This search looks for the strain along [0001] under uniaxial stress at which ZrHfWC (P-6m2) has a volume per atom of 16.77 Å³, within 0.02 Å³. Each run uses RPBE in SIESTA. Runs are available only at -3, -2, -1 and 0 %.

At -2 %, the first run gives 16.65 Å³.

So far the result is too low. Because stretching a crystal usually gives it more volume, the search moved to -1 %. That run gave 16.73 Å³.

The step went the right way. It did not reach the target, so 0 % is next. It gives 16.82 Å³.

The settings -1 % and 0 % are neighbours. The target of 16.77 Å³ lies between their results. Neither result is within the tolerance. The closer one is -1 %, with 16.73 Å³. A straight line between the two results reaches the target at about -0.6 %.